# Finding a crystal with a target mean nearest-neighbour distance among crystals that contain aluminium

Which of the 10 crystals that contain aluminium has a mean nearest-neighbour distance within 0.030 Å of 2.902 Å? I calculated the candidates in turn with PBE, using VASP 6.6.1. The candidates and their known mean atomic masses are as follows.

| candidate | mean atomic mass (u) |
|---|---|
| AlInAsP (P-4m2) | 61.92 |
| Al3GaPN3 (P3m1) | 27.96 |
| AlInCu2O4 (Pnnm) | 41.61 |
| Al5P4N (Imm2) | 27.28 |
| Al3GaFeNi3 (P4mm) | 47.82 |
| AlCu6Bi (Pmm2) | 77.15 |
| Al2Ga3Sb5 (I-4m2) | 87.19 |
| AlAg3 (Cu3Au type) | 87.65 |
| Al3B2As3P2 (R3m) | 38.93 |
| Al5InN6 (P31m) | 27.81 |

Earlier results for crystals that contain aluminium show that those with a higher mean atomic mass mostly also have a larger mean nearest-neighbour distance, and this is used to guide the choice of candidates.

For the first candidate, AlInAsP, the mean nearest-neighbour distance comes out as 2.496 Å.

The value is too low. Moving to a higher mean atomic mass, the next candidate was AlAg3, with 87.65 u, and it gave 2.894 Å.

The target is met by AlAg3, with 2.894 Å. In total, two runs were needed.